### Finding the biaxial strain in the (100) plane at which LaCeCd3Pb3 (P-4m2) reaches a wanted strain normal to the plane

We look for the biaxial strain in the (100) plane at which LaCeCd3Pb3 (P-4m2) has a strain normal to the plane of 1.09 % (to within 0.20 %), using PBEsol in GPAW 26.7.0. Runs can be performed at -2.4, -1.2, +1.2 and +2.4 %, but not at any intermediate setting.

We start at +2.4 %, which gives -2.43 %. Because a crystal that is stretched in a plane usually gets thinner across it, a value that is too low points toward -1.2 %. That run gives 1.21 %. The result falls within the tolerance, and no further runs are needed.